## Which of the crystals of space group Cmcm that contain sulfur reaches a chosen density

The task is to find, among 8 crystals of space group Cmcm that contain sulfur, a crystal with a density of 5.5 g/cm³ within 0.1 g/cm³. We use PBE in VASP and treat the candidates one by one. The table below gives the known mean atomic mass of each candidate.

```
candidate  mean atomic mass (u)
SrLuCuS3                   70.4
BaCoSO                     61.1
CoSO4                      25.8
MnSO4                      25.2
MgSO4                      20.1
Cu2S                       53.1
Au2S                      142.0
Ag2S                       82.6
```

For crystals of space group Cmcm that contain sulfur, previous results indicate that mean atomic mass and density mostly rise together, so that a higher mean atomic mass points to a higher density. This serves as a guide in the search. The search starts with Cu2S. Its density is 5.2 g/cm³. Since the result falls short of the target, the next candidate has a higher mean atomic mass. We take BaCoSO (61.1 u) and find 5.2 g/cm³. The value lies below the target. We therefore choose SrLuCuS3, with a higher mean atomic mass of 70.4 u, and obtain 5.5 g/cm³. With this crystal the search reaches its goal. It takes three runs in all.